### Tuning the band gap of Ga3AlN4 (Pm) by biaxial strain in the (001) plane

Sought: the biaxial strain in the (001) plane that gives Ga3AlN4 (Pm) a band gap of 2.220 eV ± 0.009 eV. Method: revTPSS. Program: VASP 6.6.1. Structures: relaxed with PBE prior to the calculations reported here. Calculations are available only at -3, -2, -1 and 0 %.

The search begins at 0 % with a result of 2.092 eV.

The value from the first run, taken at the outermost setting, was too low. This left one side of the range open, and -1 % was tried next, with the result 2.161 eV.

A straight line through the last two results puts the target near -1.9 %. At -2 %, the nearest setting available, the value is 2.219 eV.

This meets the target within the tolerance. No further runs were made.

Complete list of runs, in order of execution:

| strain (%) | band gap (eV) |
|---|---|
| 0 | 2.092 |
| -1 | 2.161 |
| -2 | 2.219 |